This section asks which of 11 crystals that contain scandium reaches a band gap of 0.7 eV, to within 0.1 eV. Candidates are calculated one by one with PBEsol in CP2K.

The candidates are listed below together with their formation energy. Each value is taken from earlier calculations.

```
candidate    structure  formation energy (eV/atom)
ScAl3GaInN6         Cm                      −1.116
Sc3AlO6             Cm                      −3.401
YSc2InN4          P2/m                      −1.447
ScNbSn4           I422                      −0.170
YScIn2N4          Imma                      −0.859
La3YSc4O12       Im-3m                      −3.353
Sc2GaInSe6       P-6m2                      −0.892
Y2ScInN4          P4mm                      −1.420
LaScO3            C2/m                      −3.498
ScAlPd2        Heusler                      −0.964
ScAlO3             R-3                      −3.304
```

The choice of candidates rests on earlier results for crystals that contain scandium. In these, the band gap is mostly smaller where the formation energy is higher.

The first candidate, Y2ScInN4, gives 0.3 eV. A result that is too low calls for a lower formation energy. The candidate YSc2InN4 has −1.447 eV/atom. It yields 0.7 eV. The target was 0.7 eV, and this result lies within the tolerance. This crystal is therefore the one that was sought.